**Tuning the isotopically pure lattice thermal conductivity at 300 K of SnO2 (rutile) by biaxial strain in the (100) plane**

The question addressed here is at which biaxial strain in the (100) plane the isotopically pure lattice thermal conductivity at 300 K of SnO2 (rutile) equals 36.35 W/(m K) to within 0.20 W/(m K). Calculations with PBEsol in VASP are used to answer it. The available runs are restricted to the settings -0.75, 0, +0.75 and +1.5 %.

The search starts at 0 %, where the result is 40.56 W/(m K). This is above the target, and a single run does not show in which direction to move. A second run is therefore made at −0.75 %. It gives 40.75 W/(m K). Since the last step increased the distance to the target, the setting is changed to +1.5 %, on the opposite side. The result is 36.39 W/(m K). This lies within the tolerance, and the search is complete after three runs.